### Screening films with (010) faces that contain rhenium by density of states near the Fermi level

Which of 9 films with (010) faces that contain rhenium has a density of states near the Fermi level of 0.729 states/eV per atom, to within 0.020 states/eV per atom? The density of states near the Fermi level is calculated for one candidate at a time, with PBE in VASP.

The table below lists the mean nearest-neighbour distance of every candidate, taken from earlier calculations.

| candidate | crystal structure | film | mean nearest-neighbour distance (Å) |
|---|---|---|---|
| RuReW2(010) | – | 9 Å, Ru at the surface | 2.6678 |
| TiNbRe2(010) | – | 9 Å, Nb at the surface | 2.6477 |
| ReW(010) | – | 9 Å, Re at the surface | 2.6624 |
| TiRe(010) | – | 9 Å, Ti at the surface | 2.6390 |
| HfTiRe2(010) | – | 9 Å, Hf at the surface | 2.6510 |
| ReW2Mo(010) | – | 9 Å, Mo at the surface | 2.6802 |
| MnReW2(010) | – | 9 Å, Mn at the surface | 2.6364 |
| TiAlRe2(010) | – | 9 Å, Al at the surface | 2.6225 |
| CoReP(010) | Pnma | 7.6 Å | 2.2511 |

Previous work on films with (010) faces that contain rhenium shows that a larger mean nearest-neighbour distance mostly comes with a higher density of states near the Fermi level, which gives us a sensible order in which to try the candidates. The search begins with TiNbRe2(010), for which the result is 0.796 states/eV per atom. Too high. A smaller mean nearest-neighbour distance should help, so TiAlRe2(010) is next, with a mean nearest-neighbour distance of 2.6225 Å. It gives 0.734 states/eV per atom. This is the crystal we were looking for, so the search stops here.